This search looks for the biaxial strain in the (100) plane at which the volume per atom of BaSrCoNiO5 (Pmmm) hits 12.64 Å³ to within 0.03 Å³, using PBE as implemented in VASP 6.6.1. Only -4.5, -3, -1.5 and 0 % are available as settings for a run.

Our first setting is 0 %. It gives 13.05 Å³. The value so far is too high. Since stretching a crystal usually gives it more volume, the next setting to try is -1.5 %, which gives 12.83 Å³. Drawing a straight line through the last two points puts the target near -2.8 %. So we go to -3 %, which gives 12.65 Å³. That meets the target of 12.64 Å³ within the tolerance, so no further runs are needed.